Among 11 crystals with the Heusler structure, a crystal with a density of states near the Fermi level of 0.331 states/eV per atom within 0.020 states/eV per atom is sought. The density of states near the Fermi level is obtained for one candidate after another from WC calculations in SIESTA.

Values of the volume per atom from earlier calculations are available for all candidates and are tabulated below.

```json
[
  {"candidate": "AlNi2W", "volume per atom (Å³)": 12.6},
  {"candidate": "V2RuMo", "volume per atom (Å³)": 13.6},
  {"candidate": "AlNi2Mo", "volume per atom (Å³)": 12.6},
  {"candidate": "InAg2Au", "volume per atom (Å³)": 18.0},
  {"candidate": "ZrInCu2", "volume per atom (Å³)": 16.0},
  {"candidate": "HfZnCu2", "volume per atom (Å³)": 14.0},
  {"candidate": "Cu2AgSn", "volume per atom (Å³)": 15.4},
  {"candidate": "CuAu2Bi", "volume per atom (Å³)": 18.8},
  {"candidate": "Mg2PdPt", "volume per atom (Å³)": 15.6},
  {"candidate": "LaInCu2", "volume per atom (Å³)": 19.3},
  {"candidate": "LiPd2Ge", "volume per atom (Å³)": 13.7}
]
```

The selection relies on a trend seen in earlier results for crystals with the Heusler structure: those with a larger volume per atom mostly have a lower density of states near the Fermi level.

1. Starting with V2RuMo, the calculation yields a density of states near the Fermi level of 0.517 states/eV per atom.
2. Since the result exceeds the target, the next candidate should have a larger volume per atom. This is ZrInCu2 (16.0 Å³), which gives 0.329 states/eV per atom.

This crystal matches the target of 0.331 states/eV per atom within the tolerance. The search ends after two runs.